This entry finds the share of Sb replaced by Bi at which the density of V3Sb2 (R-3m) reaches 9.71 g/cm³, within 0.10 g/cm³. Calculations with PET-MAD-S 1.6 in UPET 0.3.1 supply each value. Only the settings 0, 25, 50, 75 and 100 % are available for this search.

The search begins at 25 %, which yields 8.10 g/cm³. Too low so far. Since one run cannot show the direction, the search tries 0 % next, which gives 7.41 g/cm³. A straight line through the two latest results meets the target near 83 %. The closest available setting is 75 %, which gives 9.31 g/cm³. The last two runs, joined by a straight line, point to about 91 %. The search takes 100 %, the nearest available, and obtains 9.77 g/cm³. This meets the target of 9.71 g/cm³ within the tolerance, so no further run follows.